# Maximum gap near the Fermi level across point defects in crystals that contain silicon: a screening study

This search covers 9 point defects in crystals that contain silicon, and the aim is a maximum gap near the Fermi level of 0.83 eV within 0.08 eV. Candidates are calculated one by one with r2SCAN in VASP 6.6.1.

Each candidate's distance to the site's neighbours, known from earlier calculations, appears in the following table.

| candidate | crystal structure | defect | mean distance to neighbours (Å) |
|---|---|---|---|
| SrSiO3 | cubic perovskite | Sb-doped, cell of 40 atoms | 2.03 |
| Si3N4 | I-43d | 3.12% O | 1.82 |
| SiGeSn2O8 | Immm | P-doped, cell of 24 atoms | 2.30 |
| Si5Ge7 | P3m1 | Sb-doped, cell of 36 atoms | 2.63 |
| HfSiC2 | R3m | La-doped, cell of 28 atoms | 2.38 |
| Si3SnO8 | Cmmm | Sb-doped, cell of 24 atoms | 2.07 |
| Si7Ge | Amm2 | As-doped, cell of 32 atoms | 2.42 |
| HfSiO4 | I4_1/amd | Br-doped, cell of 36 atoms | 2.44 |
| VCoSi | half-Heusler | 25% Pd | 2.45 |

Guiding the choice is a trend seen in earlier results for point defects in crystals that contain silicon, where a larger distance to the site's neighbours mostly goes with a smaller maximum gap near the Fermi level. The first candidate is As-doped Si7Ge, with a maximum gap near the Fermi level of 0.56 eV. With the result too low, P-doped SiGeSn2O8 is chosen for its smaller distance to the site's neighbours of 2.30 Å. It yields 0.77 eV. Here the search stops, since this crystal meets the target within the tolerance.